From a pool of 10 crystals that contain antimony, one candidate at a time is calculated with r2SCAN in VASP, with the goal of finding a mean nearest-neighbour distance of 2.55 Å to within 0.02 Å.

Known values of the mean atomic mass for all candidates are summarised as follows.

<table>
<tr><th>candidate</th><th>structure</th><th>mean atomic mass (u)</th></tr>
<tr><td>Ga2In2SbP3</td><td>Amm2</td><td>73.0</td></tr>
<tr><td>SbP</td><td>R3m</td><td>76.4</td></tr>
<tr><td>Al2Ga3In5Sb10</td><td>Pm</td><td>102.7</td></tr>
<tr><td>La2SbO2</td><td>I4/mmm</td><td>86.3</td></tr>
<tr><td>Nb2BiSbS4</td><td>P-3m1</td><td>80.6</td></tr>
<tr><td>Al2In5Sb2As5</td><td>R3m</td><td>89.0</td></tr>
<tr><td>InB5Sb4P2</td><td>P3m1</td><td>59.8</td></tr>
<tr><td>GaGeSnSb3Te8</td><td>Pm</td><td>117.7</td></tr>
<tr><td>MnNiSb</td><td>half-Heusler</td><td>78.5</td></tr>
<tr><td>GaB2Sb3</td><td>Imm2</td><td>76.1</td></tr>
</table>

Among crystals that contain antimony, previous calculations show that a higher mean atomic mass generally accompanies a larger mean nearest-neighbour distance. The selection is informed by this correlation.

The initial calculation, for Al2In5Sb2As5, returns a mean nearest-neighbour distance of 2.59 Å.

With the value too high, a lower mean atomic mass is sought, and La2SbO2 (86.3 u) is selected. It returns 2.63 Å.

The calculation for La2SbO2 runs against the rule of thumb, moving away from the target, so the mean atomic mass cannot be the only guide. We continue with the remaining candidates. Since the result lies above the target, the next candidate should have a lower mean atomic mass. The choice is Nb2BiSbS4 (80.6 u), giving 2.57 Å.

Agreement with 2.55 Å is achieved within the tolerance, identifying this crystal as the one sought.